## Finding the biaxial strain in the (001) plane at which CaZrMn2Co2 (Imm2) reaches a target maximum atomic spin moment

For CaZrMn2Co2 (Imm2), the biaxial strain in the (001) plane is sought at which the maximum atomic spin moment comes to 1.36 μB, with a tolerance of 0.02 μB. Each run is an LDA calculation in VASP 6.6.1. All calculations start from structures relaxed beforehand with PBEsol. Calculations are available only at -1, 0, +1 and +2 %.

The search starts at +2 %, where the result is 1.85 μB.

A value that is too high at the extreme setting of the range leaves only one direction open. The search continued with +1 % and obtained 1.71 μB.

From a linear estimate through the last two points, the target lies at about -1.5 %. The next run therefore uses -1 % and gives 1.37 μB.

The value falls within the tolerance, which ends the search after three runs.